Which of the 10 films that contain phosphorus has an ionisation energy of 5.29 eV, give or take 0.02 eV? I checked one candidate at a time with PBEsol calculations in the unnamed plane-wave code. I have listed the band gap for every candidate below, as known from earlier calculations.

```
candidate          crystal structure                   film  band gap (eV)
In4AsP3(11-20)                  P3m1                  4.2 Å          1.890
Si6P2N4O3(010)                     –  8 Å, P at the surface          1.402
GaPO4(110)                    C222_1                  5.0 Å          4.455
GaIn2AsP2(010)                    Cc                  6.2 Å          0.420
In5Sb2AsP2(010)                   Cm                  4.4 Å          1.442
In2TlP3(11-20)                  P3m1                  8.4 Å          0.953
Ga2InAsP2(010)                  Imm2                 12.0 Å          0.562
Al2Ga3SbP4(11-20)                R3m                  3.9 Å          1.754
K4ZnP2(11-20)                   R-3m                  8.4 Å          0.366
GaP(110)                 zinc blende                 15.4 Å          0.996
```

The guide here was a trend from earlier results for films that contain phosphorus, in which a larger band gap mostly comes with a higher ionisation energy.

First up was In2TlP3(11-20), with a result of 5.14 eV. The value was below the target. Going to a larger band gap meant GaP(110), at 0.996 eV, which gave 5.30 eV. This one fits, and the search ended after two runs.